## Setting the volume per atom of Ti7CoCu8 (Pmm2) by strain along [001] under uniaxial stress

For Ti7CoCu8 (Pmm2), I searched for the strain along [001] under uniaxial stress that gives a volume per atom of 13.421 Å³, within 0.009 Å³. The runs used PBEsol in VASP 6.6.1. I can only run it at -3, -1.5, 0, +1.5 and +3 %.

I started at +1.5 %. That gives 13.496 Å³. Right now the value is too high. Since stretching a crystal usually gives it more volume, I moved to 0 %. The value there is 13.450 Å³. The linear estimate from the last two runs is about −0.9 %. I used −1.5 %, the closest setting, and got 13.404 Å³. So there is no setting that works. 13.421 Å³ lies between what −1.5 % and 0 % give, and they are adjacent. Both results are outside the tolerance. Of the two, −1.5 % is closer at 13.404 Å³. A straight-line estimate gives about −0.9 % for the target.

Below are all the runs I just described, in the order they were made.

```
strain (%),volume per atom (Å³)
1.5,13.496
0,13.450
-1.5,13.404
```